We want to find the share of Se replaced by S at which the lattice parameter a of Bi2Se3 (R-3m) comes to 7.181 Å, to within 0.010 Å, and use r2SCAN+D4 calculations in the unnamed code for this purpose. Runs exist for 0, 16.7, 50, 83.3 and 100 % and for no other settings, so the question has to be answered on this grid.

The search begins at 50 %, where the value is 7.058 Å.

Too low, then. To learn which way to go, a second run is made at 83.3 %, and it gives 6.996 Å.

Since the last step took us the wrong way, we go to the other side, to 0 %, and obtain 7.186 Å.

With this value inside the tolerance, the search is complete after three runs.